For SiGeO4 (Cmmm), the aim is to find the biaxial strain in the (100) plane at which the in-plane stress becomes -5.9 GPa, within 0.6 GPa. This was done with rigid-ion Morse, using LAMMPS 22 Jul 2025. I should say that runs are possible at -1, -0.5, +0.5 and +1 % and at nothing in between.

I started at +1 %, which gave 5.4 GPa. The value so far is too high. Since more stretching needs more tensile stress, the next setting belongs on the side that corrects this, so I tried -0.5 %, which gives -2.9 GPa. The linear estimate from the two latest runs is about -1.04 %. At -1 %, the nearest setting available, the result was -5.9 GPa. This result is close enough to -5.9 GPa, so no further runs are needed. The search took three runs in total.

I have collected all of these runs in the table below, kept in the order in which they were made.

```
strain (%)  in-plane stress (GPa)
1                             5.4
-0.5                         -2.9
-1                           -5.9
```